Target: a density of 3.52 g/cm³ ± 0.01 g/cm³ for Si3Ge2 (R3m). The setting varied is biaxial strain in the (0001) plane, and each run is a Tersoff calculation in LAMMPS 22 Jul 2025. The available settings are limited to 0, +1, +2 and +3 %.

At 0 %, the starting point, the result is 3.63 g/cm³. The value so far is too high. Since stretching a crystal usually lowers its density, the next run used +2 %, which gave 3.52 g/cm³. This meets the target within the tolerance, and the search finished after two runs.